Target: a volume per atom of 10.486 Å³ ± 0.008 Å³ for Mg6ZnCdO8 (P4/mmm). Runs with SevenNet-l3i5 in SevenNet vary the strain along [001] under uniaxial stress until the target is met. Runs are possible only at -2, -1, 0, +1 and +2 %.

The first run, at 0 %, gives 10.398 Å³.

The current result is too low. It is known that stretching a crystal usually gives it more volume. This points to +2 %, which gives 10.482 Å³. The result is close enough to the target of 10.486 Å³. The search stops here.